We ask at which biaxial strain in the (001) plane the density of Si4GeC5 (I-4m2) reaches 3.647 g/cm³, within 0.006 g/cm³, and answer with PBE calculations in VASP. Runs are available at 0, +0.8, +1.6 and +2.4 % and at no other setting.

The search begins at 0 %, which gives 3.759 g/cm³. The value so far is too high. Since stretching a crystal usually lowers its density, the search moves to +0.8 %, which gives 3.720 g/cm³.

The linear estimate from the last two runs points to about +2.30 %, so we run at +2.4 %, the closest available setting. It yields 3.646 g/cm³. This is within the tolerance, so the search ends.

We collect all runs in the following table, in the order in which they are made.

| strain (%) | density (g/cm³) |
|---|---|
| 0 | 3.759 |
| 0.8 | 3.720 |
| 2.4 | 3.646 |